For AlBN2 (R3m), we look for the biaxial strain in the (11-20) plane that brings the phonon-limited electron mobility at 300 K in the strained plane to 261.7 cm²/(V s), to within 3.0 cm²/(V s), using PBEsol calculations in Quantum ESPRESSO. For the mobility, the bands were fitted to HSE06 in VASP, and the electron–phonon couplings come from a GGA in Quantum ESPRESSO. The available settings are limited to -3, -2, -1 and 0 %.

The search opens with a run at 0 %. The result is 292.1 cm²/(V s). Run one used an extreme setting, and its value was too high. That leaves settings on one side only, and -1 % comes next, giving 272.8 cm²/(V s). By a linear estimate from the last two points, the target sits at about -1.6 %. The run at -2 %, the closest available, gives 263.0 cm²/(V s). Close enough to 261.7 cm²/(V s), so no further runs are needed.